Goal: find the biaxial strain in the (0001) plane that gives HfSe2 (R-3m) a strain normal to the plane of 0.55 %, to within 0.10 %. Each run is an HSE06+D3 calculation in VASP. The search is limited to -3, -1.5, +1.5 and +3 %. Runs at other settings are not possible.

Starting at +1.5 % yields -0.67 %. The value so far is too low. Since a crystal that is stretched in a plane usually gets thinner across it, the next setting is -3 %. It gives 1.19 %. The linear estimate is about -1.5 %. We use -1.5 %, the nearest setting, and obtain 0.62 %. This is within the tolerance, so the search ends.